The minimum direct gap of Cs2Pb2BrCl5 (Cmmm) as we varied the shear strain between [010] and [100]

The question was at which shear strain between [010] and [100] the minimum direct gap of Cs2Pb2BrCl5 (Cmmm) would reach 3.23 eV, within 0.01 eV, and we answered it with PBE0@PBE calculations in GPAW 26.7.0. We did not relax the structures in these runs. That had been done beforehand with PBEsol. Only the settings 0, +1.5, +3 and +4.5 % are admissible for the calculations.

At 0 %, the starting point, the calculation gave 3.30 eV.
That first run, at the outermost setting, gave a value that was too high. Nothing lay past it, so we went the other way to +3 %, and the result was 3.23 eV.
That was within the tolerance, so we stopped there.